**Finding the share of Ni replaced by Pt that gives Ni (hcp) a chosen lattice parameter a**

The question here is at which share of Ni replaced by Pt the lattice parameter a of Ni (hcp) reaches 2.4883 Å, within 0.0010 Å. We answer it with calculations using PET-OMat-S in UPET 0.3.1. Results can be looked up for the settings 0, 2.78, 4.17 and 6.25 %, but not for any intermediate setting.

At 4.17 %, the first run gives 2.4937 Å. The result is above the target. A single run does not tell us the direction, so a second one follows at 0 %, giving 2.4762 Å.

The last two runs, joined by a straight line, point to about 2.9 %. The nearest available setting is 2.78 %. It gives 2.4887 Å. At 2.78 % we get 2.4887 Å, which is close enough to 2.4883 Å. The search is finished after three runs.